Using UPET with PET-MAD-S 1.6, we calculate the longitudinal speed of sound of 12 crystals of space group P-43m that contain nitrogen one at a time, until one reaches 5.273 km/s within 0.200 km/s.

Below, every candidate appears with its known mean atomic mass.

```
candidate	mean atomic mass (u)
In4P3N	70.78
Al4P3N	26.86
In4AsN3	72.03
InB3N4	25.41
Mg4TiN4	22.35
YGa3N4	44.26
Mg4SnN4	30.22
Mg4HfN4	36.86
Ga3InN4	47.50
In4PN3	66.53
Al4PN3	22.62
Ga4AsN3	49.48
```

Earlier results for crystals of space group P-43m that contain nitrogen show that those with a higher mean atomic mass mostly have a lower longitudinal speed of sound. This guides the choice of candidates.

First up is In4P3N: 4.775 km/s.

With the result too low, we turn to In4PN3, which has a lower mean atomic mass (66.53 u). Result: 5.217 km/s.

With this result, the crystal that was looked for is found after two runs.